**Selection from crystals that contain boron by elastic constant C33**

To identify which of 11 crystals that contain boron has an elastic constant C33 of 402 GPa, within 10 GPa, candidates are calculated singly with PBEsol in Quantum ESPRESSO.

The table lists the mean nearest-neighbour distance of the candidates, as obtained in earlier calculations.

```json
[
  {"candidate": "InBP2 (P-4m2)", "mean nearest-neighbour distance (Å)": 2.1651},
  {"candidate": "InB2PN2 (I-4m2)", "mean nearest-neighbour distance (Å)": 1.8184},
  {"candidate": "Ga2BP3 (P3m1)", "mean nearest-neighbour distance (Å)": 2.1561},
  {"candidate": "In2BP3 (I-4m2)", "mean nearest-neighbour distance (Å)": 2.3011},
  {"candidate": "GaBAs2 (R3m)", "mean nearest-neighbour distance (Å)": 2.1744},
  {"candidate": "InBSbP (R3m)", "mean nearest-neighbour distance (Å)": 2.1871},
  {"candidate": "AlB3N4 (P-4m2)", "mean nearest-neighbour distance (Å)": 1.6234},
  {"candidate": "Ga2BP3 (I-4m2)", "mean nearest-neighbour distance (Å)": 2.1897},
  {"candidate": "AlBSbP (P3m1)", "mean nearest-neighbour distance (Å)": 2.1534},
  {"candidate": "MgTi3B8 (P6/mmm)", "mean nearest-neighbour distance (Å)": 1.9462},
  {"candidate": "InBP2 (P3m1)", "mean nearest-neighbour distance (Å)": 2.1239}
]
```

In earlier results for crystals that contain boron, the elastic constant C33 is mostly lower when the mean nearest-neighbour distance is larger. This relation is used to select the next candidate.

1. Candidate 1 is Ga2BP3 (I-4m2), and the result is 191 GPa.
2. The result is too low. The next candidate, MgTi3B8, has a smaller mean nearest-neighbour distance (1.9462 Å) and gives 437 GPa.
3. The result is too high. The next candidate, InBP2 (P3m1), has a larger mean nearest-neighbour distance (2.1239 Å) and gives 260 GPa.

The search ends without a match. From the results so far and the rule that guided the search, the wanted crystal should have a mean nearest-neighbour distance between 1.9462 Å and 2.1239 Å, but none of the untried candidates lies in that interval. The closest result was that of MgTi3B8, at 437 GPa.